The question addressed here is the share of Sr replaced by Ca needed for the volume per atom of Sr2ZnWO6 (P2_1/c) to reach 11.50 Å³ within 0.04 Å³. It is answered by LDA calculations run in VASP 6.6.1. Calculations are available only at 0, 25, 50, 75 and 100 %.

A first calculation at 50 % yields 11.69 Å³.

This is too high, and a single run does not show which direction lowers it, so a second run is made at 100 %. It gives 11.24 Å³.

A straight line through the previous two results crosses the target at about 71 %. Taking the nearest available setting, 75 %, yields 11.48 Å³.

At 75 %, the value is 11.48 Å³, within the tolerance of the target. This completes the search after three runs.